Selection of a crystal by mean nearest-neighbour distance among crystals of space group R-3m that contain molybdenum

To identify a crystal with a mean nearest-neighbour distance of 2.715 Å (tolerance 0.030 Å) among 8 crystals of space group R-3m that contain molybdenum, candidates were calculated sequentially with PET-OMAD-S in UPET. Candidates and their known mean atomic masses:

| candidate | mean atomic mass (u) |
|---|---|
| VMo2B6 | 34.19 |
| ZrMoC2 | 52.80 |
| TaMo2B6 | 48.63 |
| NbMo2B6 | 38.85 |
| NbMo4 | 95.34 |
| Nb2MoB6 | 38.51 |
| ReMo | 141.08 |
| NaMoO2 | 37.73 |

Among crystals of space group R-3m that contain molybdenum, a higher mean atomic mass has mostly been found together with a larger mean nearest-neighbour distance in earlier results. This trend is used to select candidates. The first candidate is NbMo2B6. Its mean nearest-neighbour distance comes out as 1.959 Å. Since the value is below the target, ReMo is chosen next for its higher mean atomic mass of 141.08 u. It yields 2.771 Å. The result exceeds the target. The next candidate has a lower mean atomic mass: ZrMoC2 (52.80 u), which gives 2.221 Å. The result falls short of the target. The next candidate has a higher mean atomic mass: NbMo4 (95.34 u), which gives 2.652 Å. The search ends without a match. Based on the results so far and the selection rule, the wanted crystal should have a mean atomic mass between 95.34 u and 141.08 u, but none of the remaining candidates falls in that range. The closest result was that of ReMo, at 2.771 Å.